### Search among crystals that contain boron for a target density

The question addressed was which of 12 crystals that contain boron would have a density of 4.17 g/cm³ with a tolerance of 0.20 g/cm³. Calculations with PBE in VASP 6.6.1 were performed on one candidate at a time.

For all candidates, the mean atomic mass was available beforehand. The values are listed below.

| candidate | mean atomic mass (u) |
|---|---|
| Sr3B2 (P6/mmm) | 56.90 |
| GaBTe3 (P4mm) | 92.67 |
| Ta2Si4B (P4/mmm) | 69.29 |
| Li3B (P6_3/m) | 7.91 |
| HfB (rock salt) | 94.65 |
| Y2TiB3 (P6/mmm) | 43.02 |
| BAs2 (P6/mmm) | 53.55 |
| Zr2TiB2 (Amm2) | 50.39 |
| BP (P6_222) | 20.89 |
| Ca3B (P6_3/mmc) | 32.76 |
| Zr3TiB4 (Im-3m) | 45.60 |
| Si2B2C (P6_3/mmc) | 17.96 |

Earlier work on crystals that contain boron had shown a general tendency for a higher mean atomic mass to accompany a higher density, and the search followed this tendency.

The first calculation, for Zr2TiB2, yielded 5.67 g/cm³. To lower the result, a candidate with a lower mean atomic mass was selected, namely Ca3B (32.76 u). It gave 1.60 g/cm³. A straight line through the last two results put the target at a mean atomic mass of about 43.89 u. Of the candidates left, Y2TiB3 came nearest, at 43.02 u, and it gave 3.99 g/cm³. This crystal satisfied the requirement of 4.17 g/cm³, and the search closed after three runs.